Crystals that contain niobium with a prescribed Young's modulus

Problem: which of 9 crystals that contain niobium has a Young's modulus of 209.9 GPa, within 10.0 GPa? The Young's modulus is calculated with PET-MAD-S 1.6 in UPET 0.3.1, one candidate at a time. The following table lists the formation energy of each candidate, known from earlier calculations.

| candidate | formation energy (eV/atom) |
|---|---|
| HfNbVN3 (I4mm) | -1.429 |
| TaNbW2As8 (Cm) | -0.334 |
| Zr3NbSi2Ge2 (Pm) | -0.809 |
| NbV3C2N2 (Pmm2) | -0.861 |
| HfTi4NbC6 (P3m1) | -0.999 |
| TaNbVC3 (P-3m1) | -0.659 |
| NbW2CN2 (Pm) | -0.437 |
| Ta2Nb2CN3 (P3m1) | -1.027 |
| Nb2W3 (C2/m) | -0.041 |

Among crystals that contain niobium, a higher formation energy has mostly gone with a lower Young's modulus in earlier results. The search uses this as a guide. The search begins with TaNbVC3, which gives 386.3 GPa. To lower the result, Nb2W3 is taken next, with a higher formation energy of -0.041 eV/atom. It gives 213.4 GPa. This crystal meets the target 209.9 GPa within the tolerance, so it is the one sought. The search ends after two runs.